Which of the crystals that contain sulfur has the wanted effective electron mass

We want a crystal with an effective electron mass of 0.18 mₑ, to within 0.01 mₑ, from a list of 11 crystals that contain sulfur. The calculations, with r2SCAN in VASP 6.6.1, go one candidate at a time.

The table below gives the minimum direct gap for each candidate, taken from earlier calculations.

| candidate | minimum direct gap (eV) |
|---|---|
| Zn2Pb3Se2S3 (Cm) | 1.58 |
| Na2HgSnSe3S (Cm) | 1.11 |
| ZrSO (P4/nmm) | 1.19 |
| HfGeSO2 (P4/mmm) | 1.26 |
| LiSiBS4 (I-4) | 3.46 |
| MgPb2Se2S (P3m1) | 1.09 |
| Pb5Te4S (I4/mmm) | 0.67 |
| Cd6Te5S (P-4m2) | 1.07 |
| Mg2Hg2Te3S (Pmm2) | 0.77 |
| NaAgS (I4/mmm) | 2.87 |
| ZnPb3SeS3 (Pm) | 1.78 |

Previous results for crystals that contain sulfur point to a pattern. Those with a larger minimum direct gap tend to have a larger effective electron mass, and this pattern steers the search. First in line is Mg2Hg2Te3S, with a result of 0.11 mₑ. The result is below the target. Turning to a crystal with a larger minimum direct gap, we pick Na2HgSnSe3S (1.11 eV) and get 0.17 mₑ. That result lies within the tolerance, which makes this crystal the one being sought. The search ends after two runs.